Calculations with HLE16 in VASP 6.6.1 are made one candidate at a time to find which of 14 crystals of four elements has a band gap of 2.2 eV, within 0.1 eV. Prior to these calculations, the structures were relaxed with r2SCAN. For every candidate, the mean atomic mass is known in advance, as listed here.

<table>
<tr><th>candidate</th><th>structure</th><th>mean atomic mass (u)</th></tr>
<tr><td>Zn3CdSeS3</td><td>P3m1</td><td>60.46</td></tr>
<tr><td>Al2Ga3InN6</td><td>P-4m2</td><td>38.50</td></tr>
<tr><td>LiLuRhSb</td><td>F-43m</td><td>101.64</td></tr>
<tr><td>Ca2ZnWO6</td><td>I4/m</td><td>42.54</td></tr>
<tr><td>Al2Ga4Sb3P3</td><td>P3m1</td><td>65.92</td></tr>
<tr><td>Al6SbAsP4</td><td>C222</td><td>40.21</td></tr>
<tr><td>Mg2GaAgS4</td><td>I-42m</td><td>44.31</td></tr>
<tr><td>In4SbAs2P</td><td>R3m</td><td>95.23</td></tr>
<tr><td>Al2Ga4Sb3As3</td><td>P3m1</td><td>76.91</td></tr>
<tr><td>Sc2GeSnO7</td><td>Cm</td><td>35.75</td></tr>
<tr><td>Hf2AlPt2Sb</td><td>I-42d</td><td>149.31</td></tr>
<tr><td>LiScRhSb</td><td>F-43m</td><td>69.14</td></tr>
<tr><td>Al4SbAs2P</td><td>R3m</td><td>51.31</td></tr>
<tr><td>MgZn3SeS3</td><td>P3m1</td><td>49.45</td></tr>
</table>

Among crystals of four elements, those with a higher mean atomic mass have mostly had a smaller band gap in earlier results, and the search uses this as a guide.

The calculation for Sc2GeSnO7, chosen first, gives a band gap of 4.2 eV.

Since the value exceeds the target, a crystal with a higher mean atomic mass is chosen next. This is LiScRhSb, at 69.14 u, which gives 0.7 eV.

The linear estimate from the last two results is a mean atomic mass of about 54.83 u. Al4SbAs2P, with 51.31 u, is the nearest remaining candidate. Its result is 1.1 eV.

Since the value falls short of the target, a crystal with a lower mean atomic mass is chosen next. This is Al2Ga3InN6, at 38.50 u, which gives 2.2 eV.

This lies inside the tolerance, which identifies this crystal as the one sought.